### Finding the strain along [010] under uniaxial stress that gives GeSn3O8 (Immm) a chosen band gap

The task is to find the strain along [010] under uniaxial stress at which GeSn3O8 (Immm) has a band gap of 0.581 eV. A deviation of 0.006 eV is allowed. Each run uses PBE+D3(BJ) in VASP 6.6.1. Structure relaxation was done separately, with PBE. The calculations can be done only at -1.5, -0.75, 0, +0.75 and +1.5 %.

At 0 %, the first run gives 0.635 eV.

We are above the target. With one run, the trend is unknown. The next run is at +1.5 % and gives 0.584 eV. The result agrees with 0.581 eV within the tolerance. The search ends after two runs.